We look among 11 films that contain cadmium for one with an ionisation energy of 6.01 eV, to within 0.06 eV. Each candidate is calculated separately with r2SCAN in VASP 6.6.1. From earlier calculations, the mean nearest-neighbour distance of each candidate is already known:

```
candidate,crystal structure,film,mean nearest-neighbour distance (Å)
KCdSb(100),P4/nmm,9.6 Å,3.090
CdSb(010),Pbca,8.3 Å,2.800
Cd5SeS4(100),Imm2,6.2 Å,2.503
Cd2HgS3(11-20),P3m1,8.3 Å,2.486
Zn2CdO3(100),Cmc2_1,10.1 Å,1.964
ZnCdSe2(11-20),P3m1,8.3 Å,2.463
Cs2MgCdBr6(10-10),P-3m1,6.6 Å,2.884
Cd3Se2S(010),Cmc2_1,7.4 Å,2.533
CdSnPbTe3(11-20),P3m1,8.8 Å,2.922
MgCdTe2(11-20),R3m,9.2 Å,2.761
ZnCdHgTe3(100),Imm2,4.5 Å,2.676
```

For films that contain cadmium, previous results indicate that the ionisation energy mostly falls as the mean nearest-neighbour distance rises: a larger mean nearest-neighbour distance tends to mean a lower ionisation energy. The choice of candidate follows this trend. The first candidate is CdSb(010), and its ionisation energy comes out at 4.67 eV. The result falls short, so we pick ZnCdSe2(11-20), with a smaller mean nearest-neighbour distance of 2.463 Å. Its result is 6.11 eV. The last two results, joined by a straight line, indicate a mean nearest-neighbour distance of about 2.486 Å. The next candidate is therefore Cd2HgS3(11-20), whose mean nearest-neighbour distance of 2.486 Å is closest, and the calculation gives 6.08 eV. Too high. We move to a crystal with a larger mean nearest-neighbour distance, namely Cd5SeS4(100) (2.503 Å), which gives 6.05 eV. This is close enough to the target, and the search among the candidates ends here after four runs.